At which biaxial strain in the (001) plane does the strain normal to the plane of In2TeS (Fmmm) reach −1.3 %, within 0.1 %? We answer this with PET-MAD-S 1.6 calculations in UPET. The accessible settings are restricted to -1.6, -0.8, +0.8 and +1.6 %.

Starting at −0.8 % gives 0.6 %.

The current value is too high, and a crystal that is stretched in a plane usually gets thinner across it. The search therefore moves to +1.6 %, with −1.3 %. The result lies within tolerance, so the search stops after two runs.